At which thickness of a hydrogen-capped film with (110) faces does the band gap of Si (diamond) reach 0.911 eV, within 0.040 eV? PBE calculations in GPAW are used to find out. The accessible settings are limited to 3.9, 7.7, 11.6 and 15.5 Å.

A first calculation at 11.6 Å returns 0.995 eV.

The value is above the target. To see the direction of change, the next run is at 15.5 Å, which gives 0.899 eV. With the result this close to 0.911 eV, within the tolerance, no further runs are needed. The search took two runs.